# Finding the biaxial strain in the (0001) plane for a target in-plane stress in SnS2 (CdI2 type)

We look for the biaxial strain in the (0001) plane at which SnS2 (CdI2 type) has an in-plane stress of -2.410 GPa. A deviation of up to 0.200 GPa is accepted. The calculations use PBE+D3(BJ) in VASP. The only settings that can be computed are -1.6, -0.8, +0.8 and +1.6 %.

At +1.6 %, the first run gives 2.197 GPa. The current value is too high. From physics, more stretching needs more tensile stress. The search therefore moves to -0.8 %. This run gives -1.212 GPa.

A linear estimate from the last two runs puts the target near -1.64 %. The closest setting that can be used is -1.6 %. The run there gives -2.519 GPa. This value is close enough to -2.410 GPa. The search ends after three runs.